Among 14 crystals of two elements, we look for a density of 11.388 g/cm³ within 0.300 g/cm³. Candidates are run one after another, with PET-OMat-S in UPET. We already have the mean atomic mass for each crystal, listed below.

```
candidate,structure,mean atomic mass (u)
V3W,Fm-3m,84
NaHg,Cmcm,112
Al2Si,P6_222,27
GdTl3,Cu3Au type,193
TaO2,I4_1/a,71
GeO2,C222_1,35
AlPt,P2_13,111
RuMo7,P2/m,97
PbS2,Fd-3m,90
Cd7Pd3,Im-3m,111
Cu2Ag,P4/nmm,78
FeCo3,Cmmm,58
CoGe,CsCl type,66
LiI,wurtzite,67
```

Earlier results for crystals of two elements show that a higher mean atomic mass mostly goes with a higher density. This guides the choice. We calculate PbS2 first and get 5.559 g/cm³. That falls short. A higher mean atomic mass should help, so we take GdTl3 with 193 u. It yields 11.452 g/cm³. This crystal fits, and the search is done after two runs.